Using PBE+D3 in CP2K, we vary the strain along [010] under uniaxial stress for Al4SbAsP2 (Pmm2) until its mean nearest-neighbour distance comes to 2.4377 Å, within 0.0009 Å. Runs are possible only at the following settings: -2, -1, 0, +1 and +2 %.

The first run, at 0 %, gives 2.4423 Å. Because stretching a crystal usually moves its atoms apart, a value that is too high calls for -1 % next. This run gives 2.4373 Å. This meets the target of 2.4377 Å within the tolerance, so no further runs are needed. In total the search took two runs.